### Finding the share of Hf replaced by Zr that gives Hf4NbC3N2 (Imm2) a chosen formation energy

Which share of Hf replaced by Zr gives Hf4NbC3N2 (Imm2) a formation energy of -1.387 eV/atom within 0.002 eV/atom? Runs with PET-MAD-S 1.6 in UPET answer this. Calculations can be run at 0, 25, 50, 75 and 100 % and at no other settings.

First run at 100 % gives -1.371 eV/atom. With the value from the extreme setting too high, the search moves inward to 50 %, which gives -1.391 eV/atom. The runs at 50 % and 100 % bracket the target. Next, 75 % between them, giving -1.382 eV/atom. No setting meets the target of -1.387 eV/atom. The neighbouring settings 50 % and 75 % bracket it, but neither is within tolerance. Closest is 50 % with -1.391 eV/atom. A linear interpolation reaches the target at about 61 %.

Runs in chronological order:

| share replaced (%) | formation energy (eV/atom) |
|---|---|
| 100 | -1.371 |
| 50 | -1.391 |
| 75 | -1.382 |